We search 9 films with (010) faces for an ionisation energy of 6.667 eV, within 0.200 eV. One candidate is calculated at a time, with HSE06 in Quantum ESPRESSO. The structures used here come from an earlier relaxation with r2SCAN.

Earlier calculations give the band gap of every candidate. The values are listed below.

```
candidate,crystal structure,film,band gap (eV)
La3SiI5(010),P-1,8.7 Å,0.998
TiSiO4(010),Cmmm,12.6 Å,2.625
TiO2(010),Pbca,9.2 Å,4.102
NaHS(010),P2_1/m,9.0 Å,4.210
CsCN(010),Amm2,14.4 Å,5.872
Sr2PdO3(010),Immm,7.9 Å,1.533
CaC2(010),C2/c,8.2 Å,3.433
Sr3P4(010),Fdd2,12.9 Å,1.577
YScO3(010),P2_1/m,5.6 Å,4.169
```

Earlier results for films with (010) faces show that those with a larger band gap mostly have a higher ionisation energy. This guides the choice. We start with NaHS(010). It gives 6.143 eV. This falls short. The next candidate, CsCN(010), has a larger band gap of 5.872 eV. Its result is 6.771 eV. This crystal is the match. The search took two runs.